At what biaxial strain in the (0001) plane does the mean nearest-neighbour distance of Si4SnC5 (P3m1) come to 1.904 Å, to within 0.001 Å? I looked for it with PET-OMat-S, run in UPET 0.3.1. The settings available to me are -3.6, -2.4, -1.2 and 0 %, and nothing in between.

At 0 %, the first result is 1.909 Å. Right now the value is too high. Since stretching a crystal usually moves its atoms apart, I moved to -2.4 %. The value there is 1.900 Å.

From the last two runs, a linear estimate gives about -1.3 %. The closest available choice is -1.2 %. The result there is 1.905 Å. This is close enough to 1.904 Å. The search ends after three runs.

I have put every run in the table below, in order.

```
strain (%),mean nearest-neighbour distance (Å)
0,1.909
-2.4,1.900
-1.2,1.905
```